At which biaxial strain in the (0001) plane does the density of Si5Ge6Sn (P3m1) come to 4.49 g/cm³, within 0.02 g/cm³? We answer this with r2SCAN calculations in the unnamed code. The settings we can compute are limited to -3, -1.5, 0, +1.5 and +3 %.

At 0 %, the first run gives 4.27 g/cm³. The value so far is too low. Since stretching a crystal usually lowers its density, the next setting to try is -3 %, which gave 4.49 g/cm³. That is inside the tolerance for a target of 4.49 g/cm³, so we stop after two runs.